# Adjusting share of Mo replaced by W to reach a target formation energy for TaMo3CN3 (P3m1)

At which share of Mo replaced by W does the formation energy of TaMo3CN3 (P3m1) equal -0.408 eV/atom, within 0.004 eV/atom? PBE calculations in the unnamed plane-wave code are used to answer this. Runs are available at 0, 33.3, 66.7 and 100 % and at no intermediate or further settings.

The first run, at 0 %, gives -0.440 eV/atom.

With the first run at the edge of the range giving too low a value, the search could only move in one direction. 66.7 % was therefore used next and gave -0.410 eV/atom. This is within the tolerance, so the search ends after two runs.